Calculations with RPBE+D3 in VASP 6.6.1 are made for one candidate after another, to find which of 9 crystals that contain antimony has a maximum zone-centre phonon frequency without LO shift of 158.91 cm⁻¹ within 10.00 cm⁻¹. From earlier calculations, the candidates have the following values of mean nearest-neighbour distance.

| candidate | structure | mean nearest-neighbour distance (Å) |
|---|---|---|
| Al2SbAs | P-4m2 | 2.55 |
| InB3Sb4 | P-43m | 2.41 |
| B2SbAs | P-4m2 | 2.16 |
| InAlSb2 | P-4m2 | 2.74 |
| BiSbTe2Se | R3m | 3.00 |
| Ga2SbAs | P-4m2 | 2.55 |
| AlSb | wurtzite | 2.68 |
| In2SbAs | P-4m2 | 2.74 |
| Al4SbAs3 | P3m1 | 2.50 |

Among crystals that contain antimony, a larger mean nearest-neighbour distance has in earlier results mostly gone with a lower maximum zone-centre phonon frequency without LO shift. The search makes use of this.

The calculation for Al4SbAs3, the first candidate, gives a maximum zone-centre phonon frequency without LO shift of 374.53 cm⁻¹. The value lies above the target. The next candidate has a larger mean nearest-neighbour distance: InAlSb2, at 2.74 Å, which gives 306.75 cm⁻¹. The result exceeds the target, so the search turns to a larger mean nearest-neighbour distance. With BiSbTe2Se, whose mean nearest-neighbour distance is 3.00 Å, the value is 163.13 cm⁻¹. With the target at 158.91 cm⁻¹, this result is close enough, and the search concludes with this crystal.